### Matching a chosen band gap within crystals of three elements

Aim: find among 10 crystals of three elements one whose band gap is 2.12 eV, within 0.20 eV. Candidates are run one by one with PBEsol in Quantum ESPRESSO. Earlier calculations give the following values of formation energy for the candidates.

| candidate | formation energy (eV/atom) |
|---|---|
| RbClO3 (R3m) | -0.85 |
| CsRb3F4 (Pm-3m) | -2.66 |
| Ba2SiGe3 (Imm2) | -0.51 |
| HfNb3N4 (Pm-3m) | -1.39 |
| TiNbSi2 (Immm) | -0.54 |
| TaRuO4 (P2_1/c) | -1.88 |
| Zr3TiO8 (R-3m) | -3.33 |
| Mg3Zr2O7 (I4/mmm) | -2.58 |
| TiZn2Ni (Heusler) | -0.25 |
| YGaN2 (P-4m2) | -0.91 |

As a guide: in earlier results for crystals of three elements, a higher formation energy usually came with a smaller band gap. A first run on Mg3Zr2O7 returns a band gap of 0.82 eV. Below target, hence a candidate with a lower formation energy: Zr3TiO8, with -3.33 eV/atom, giving 2.04 eV. That matches the target of 2.12 eV. Search closed after two runs.